Which of 12 crystals of space group C2/c comes to a band gap of 1.19 eV, give or take 0.20 eV? To find out, PBE calculations in GPAW are run for one candidate at a time. Before these calculations, each structure was relaxed with r2SCAN.

The mean atomic mass of every candidate is already known and is listed below.

```
candidate  mean atomic mass (u)
VAg3O4                     54.8
LiNbSe3                    67.4
LuTaO4                     70.0
MgZnSi2O6                  24.2
MgZnGe2O6                  33.1
Al2SiO5                    20.3
TaAsO5                     48.0
CaC2                       21.4
Cd2P3I                     74.1
Ta3NbN4                    86.5
TaPO5                      41.7
MgTi2ZnO6                  28.1
```

For crystals of space group C2/c, earlier calculations indicate that where the mean atomic mass is higher, the band gap is mostly smaller. This trend steers the search.

The crystal LuTaO4 comes first, and its band gap turns out to be 4.08 eV.

Since the result lies above the target, the next candidate should have a higher mean atomic mass. The crystal Ta3NbN4, with 86.5 u, gives 0.00 eV.

A straight line through the last two results puts the target at a mean atomic mass of about 81.7 u. Of the candidates left, Cd2P3I comes nearest, at 74.1 u, and gives 1.07 eV.

This meets the target of 1.19 eV within the tolerance, so this crystal is the match, after three runs.